The task is to identify which of 11 crystals that contain nitrogen has an effective hole mass of 2.03 mₑ, within 0.05 mₑ. The effective hole mass is calculated for one candidate at a time with r2SCAN in VASP 6.6.1. All crystal structures had been relaxed with PBE before the present calculations were made. For each candidate, the minimum direct gap is already known from previous calculations and is listed below.

| candidate | minimum direct gap (eV) |
|---|---|
| YAl2InN4 (P3m1) | 1.82 |
| SiGe5N8 (R-3m) | 2.55 |
| Al3Ga2BN6 (P3m1) | 3.25 |
| Al4N3F3 (C2) | 3.70 |
| Y3Al3In2N8 (Cm) | 1.86 |
| YSc6InN8 (Cmmm) | 0.84 |
| AlInB2N4 (P3m1) | 0.93 |
| Al4P3N (P-43m) | 0.97 |
| Sc5In3N8 (Pmm2) | 1.39 |
| HfSn2N4 (Pm) | 1.00 |
| YAlGa4N6 (P3m1) | 2.16 |

The selection relies on a trend seen in earlier results for crystals that contain nitrogen: those with a larger minimum direct gap mostly have a larger effective hole mass. The first candidate is Al3Ga2BN6, whose effective hole mass comes out as 0.68 mₑ. Since the result falls short of the target, the next candidate should have a larger minimum direct gap. This is Al4N3F3 (3.70 eV), which gives 2.04 mₑ. This crystal meets the target of 2.03 mₑ within the tolerance and is the one sought.